Searching among crystals that contain barium for a prescribed elastic constant C12

Among 12 crystals that contain barium, a crystal with an elastic constant C12 of 102.91 GPa within 6.00 GPa is sought. The candidates are calculated one after another with SevenNet-0 in SevenNet. Values of the formation energy are available from earlier calculations for all candidates and are collected in the table below.

```
candidate            formation energy (eV/atom)
BaCaHf2O6 (P4/mmm)                        -3.36
KBa4P3O (I4/mcm)                          -1.29
Ba2Zr3PbO9 (P4/mmm)                       -2.98
Ba2TiTaO6 (P4/mmm)                        -3.06
Ba2TiNbSe6 (P-3m1)                        -1.42
BaHfFe2Si2 (P4mm)                         -0.40
BaHfAl2O6 (P4/mmm)                        -2.88
BaIn2AuGe (I4mm)                          -0.50
BaTiAl2O6 (P4/mmm)                        -2.56
BaAlGaH2O3 (P-62c)                        -1.70
Ba2NbSnO6 (P4/mmm)                        -2.52
BaZrAl2O6 (P4/mmm)                        -2.87
```

In earlier results for crystals that contain barium, crystals with a higher formation energy were mostly found to have a lower elastic constant C12, and this was taken into account in choosing the next candidate. The search is begun with Ba2Zr3PbO9, giving 91.57 GPa. This result is too low, so a crystal with a lower formation energy is taken next: Ba2TiTaO6, with a formation energy of -3.06 eV/atom. It gives 104.45 GPa. This crystal meets the target within the tolerance and is thus the one being looked for.